**Matching a target band gap within crystals that contain silicon**

Among 10 crystals that contain silicon, we look for a band gap of 4.1 eV within 0.2 eV, running rSCAN calculations in VASP 6.6.1 for one candidate at a time. We relax the crystal structures with LDA before these calculations.

For every candidate, the mean atomic mass is known in advance. The table lists it.

| candidate | mean atomic mass (u) |
|---|---|
| Si3N4 (Fd-3m) | 20.04 |
| Si3N4 (I-43d) | 20.04 |
| SiGe7 (P3m1) | 67.06 |
| TiSi3O8 (C2) | 21.68 |
| SiGe (wurtzite) | 50.36 |
| Zr2SiGeO8 (I-4) | 34.26 |
| SrSi2 (I4_1/amd) | 47.93 |
| Si2GeC (P3m1) | 35.20 |
| Zn4SiIBr3 (P-43m) | 72.91 |
| Sr4SiIBr3 (P-43m) | 82.80 |

Among crystals that contain silicon, a higher mean atomic mass mostly goes with a smaller band gap, according to earlier results. The search uses this to pick candidates.

The search begins with SrSi2. Its band gap is 0.0 eV. The result is too low, so we move to a crystal with a lower mean atomic mass: Si3N4 (Fd-3m), with 20.04 u. It gives 4.1 eV. With this result the crystal matches 4.1 eV, and the search stops after two runs.